The aim here is to find the share of Ag replaced by Li at which AgF (CsCl type) has a volume per atom of 11.449 Å³, give or take 0.200 Å³. Each run uses PBEsol in Quantum ESPRESSO 7.5. Runs can be done only at 0, 50, 75 and 100 %, and at no other settings.

At 0 %, the first result is 12.862 Å³.

Run one used an extreme setting, and its value was too high. That leaves settings on one side only, and 75 % comes next, giving 10.248 Å³.

A linear estimate from the last two runs points to about 41 %. The closest setting we can use is 50 %, and it gives 11.493 Å³.

That is within tolerance of the target, so the search stops here after three runs.